Exercise: which of 16 crystals of space group Pmmm has a density of 3.495 g/cm³, within 0.200 g/cm³? The density is calculated with SevenNet-0 in SevenNet 0.13.0, one candidate at a time. Each candidate comes with a known mean atomic mass, shown in the table.

```
candidate,mean atomic mass (u)
CdPb3S4,108
Sc2TaNbO8,41
Sr2Zr2S3O3,50
Hf2GeSnO8,56
YHfC4,53
Fe2CoPt,91
SiGeO4,27
Hg4TeSeS2,134
MgTiB4,19
ZrHfO4,56
CuPbSO,80
Ge3SnO8,39
Fe2CoNi5,58
Fe2Co3Ni3,58
LiLaSnP2,65
MgHfB4,41
```

For crystals of space group Pmmm, earlier results link the two properties: a higher mean atomic mass mostly comes with a higher density. This tells us which candidate to try.

For Fe2Co3Ni3, the first candidate, we get 8.789 g/cm³. The result lies above the target. So we turn to SiGeO4, which has a lower mean atomic mass of 27 u. Its value is 5.141 g/cm³. Too high. We move to a lower mean atomic mass and choose MgTiB4 (19 u). This gives 3.589 g/cm³. This crystal is the one we were looking for.